Selection from crystals of space group Pm on the basis of mean nearest-neighbour distance

Which of 10 crystals of space group Pm has a mean nearest-neighbour distance of 2.6545 Å, within 0.0200 Å? Candidates are calculated one by one, using PET-OMat-S in UPET 0.3.1.

The mean atomic mass of each candidate is already known and is listed below.

```
candidate    mean atomic mass (u)
Zr3VRuMoSi3                 67.32
Al4Ga2Sb3P3                 58.80
HfTi2MoSi4                  60.31
Ti3CrCN3                    31.20
NbVRu2O8                    39.50
YScAlGaN4                   35.82
TaNiIr2Si4                  92.05
AlGaPN                      35.42
SiGe3Sn6                    95.82
TiNiIr2Si4                  75.42
```

Earlier results for crystals of space group Pm show that those with a higher mean atomic mass mostly have a larger mean nearest-neighbour distance. This guides the choice of candidates.

The first candidate is TaNiIr2Si4, with a mean nearest-neighbour distance of 2.3711 Å. This is below the target, so a crystal with a higher mean atomic mass was chosen next: SiGe3Sn6, whose mean atomic mass is 95.82 u. It gives 2.6479 Å. This crystal fits the target, and the search stops here.